The goal is a minimum direct gap of 0.75 eV, within 0.01 eV, for Sr2SnPbO6 (C2/m). The setting to adjust is the biaxial strain in the (001) plane, and each run uses PBE in VASP. For this exercise, the available settings are limited to 0, +1.5, +3 and +4.5 %.

We start at +3 % and obtain 0.85 eV.

The value is too high. One run alone does not tell the direction, so we try 0 % next and get 0.90 eV.

That moved away from the target. Turning to the other side, a run at +4.5 % gives 0.75 eV.

This result lies within the tolerance, and the search ends here.

For reference, here are the runs just described, listed in the order in which they were done.

```
strain (%)  minimum direct gap (eV)
3                              0.85
0                              0.90
4.5                            0.75
```